For BeF2 (P3_121), we search for the biaxial strain in the (0001) plane that gives a minimum direct gap of 8.49 eV within 0.01 eV, using PBEsol in VASP. For this question, the data set offers runs at -0.75, 0, +0.75 and +1.5 % and nowhere else.

We start at +1.5 % and obtain 8.46 eV. The search opens at the extreme setting, and the result falls short of the target. Settings on one side are all that is left, and the next run, at 0 %, yields 8.52 eV.

A straight line through the two latest runs hits the target at roughly +0.75 %. At +0.75 %, the nearest available setting, the result is 8.49 eV. The target, 8.49 eV, is reached within the tolerance, and the search stops.

This table collects the runs described so far and keeps their order of execution.

```
strain (%)	minimum direct gap (eV)
1.5	8.46
0	8.52
0.75	8.49
```